### Finding the biaxial strain in the (001) plane that gives Na2Sb2TeSe3 (Pm) a target mean nearest-neighbour distance

For Na2Sb2TeSe3 (Pm), we look for the biaxial strain in the (001) plane that gives a mean nearest-neighbour distance of 2.8963 Å within 0.0010 Å, using PBEsol calculations in VASP 6.6.1. Runs are possible only at -3, -2, -1 and 0 %, and the search therefore stays within this set.

We start at 0 % and obtain 2.9027 Å. The current value is too high. Since stretching a crystal usually moves its atoms apart, the search moves to -1 %, which gives 2.8956 Å. That meets the tolerance, so no further run is needed.